The aim is the pressure that brings the volume per atom of TaAs2 (C2/m) to 17.56 Å³, within 0.01 Å³. Calculations with PBEsol in the unnamed code answer this. The accessible settings are limited to 0, 0.3, 0.7 and 1.5 GPa.

The first run, at 0 GPa, gives 17.64 Å³. The result is too high. It is known that pressure lowers the volume per atom, which points to 0.7 GPa. The run at 0.7 GPa gives 17.56 Å³. The result matches the target of 17.56 Å³ within tolerance, and no further runs are needed.